The task is to find the thickness of a film with (11-20) faces at which the surface energy of AlP (wurtzite) reaches 0.795 J/m², within 0.007 J/m². r2SCAN calculations in GPAW provide the answer. The setup permits calculations at 3.9, 7.7, 11.6 and 15.4 Å and at no other settings.

At 11.6 Å, the first run yields 0.939 J/m².

The value exceeds the target. A single run gives no direction, so we try 3.9 Å next and get 0.794 J/m². That result meets the tolerance, and the search ends after two runs.